**Crystals that contain palladium: locating a crystal with a chosen maximum atomic spin moment**

We look among 10 crystals that contain palladium for one with a maximum atomic spin moment of 2.763 μB, within 0.080 μB. The maximum atomic spin moment is calculated for one candidate at a time, with TPSS in VASP. The structures come from an earlier relaxation with PBEsol.

Earlier calculations provide the following values of density of states near the Fermi level.

| candidate | DOS within 0.2 eV of the Fermi level (states/eV per atom) |
|---|---|
| CoNi2Pd (Pmm2) | 1.347 |
| NiPd (P-3m1) | 1.800 |
| FePd (NiAs type) | 0.773 |
| CoNi2Pd3 (Amm2) | 1.354 |
| FePd (P-3m1) | 0.911 |
| Fe2CoPd (Cmmm) | 0.816 |
| MnFePdPt (Pmmm) | 1.029 |
| CoPd3 (Cu3Au type) | 1.565 |
| FeCoNiPd (Pmmm) | 0.530 |
| NiPd (R-3m) | 1.331 |

This trend holds for crystals that contain palladium in earlier results: a higher density of states near the Fermi level mostly means a smaller maximum atomic spin moment. It guides the next choice.

1. The first candidate is NiPd (P-3m1). Its maximum atomic spin moment comes out at 0.792 μB.
2. Since the value is too low, we try FePd (P-3m1). Its density of states near the Fermi level of 0.911 states/eV per atom is lower. The result is 2.830 μB.

This crystal is the one sought, and the search stops.